Problem: at which share of Sn replaced by C does the density of Si3Sn (P3) reach 3.148 g/cm³, within 0.040 g/cm³? Calculations with PBE in Quantum ESPRESSO answer this. Admissible settings: 0, 33.3, 66.7 and 100 %. No intermediate values can be computed.

At 0 %, the first run yields 3.544 g/cm³. The first run used a setting at one end of the range, and its value was too high. Only settings on one side remain, so the next run uses 66.7 %. It gives 3.139 g/cm³. The tolerance is met, so no further run is needed.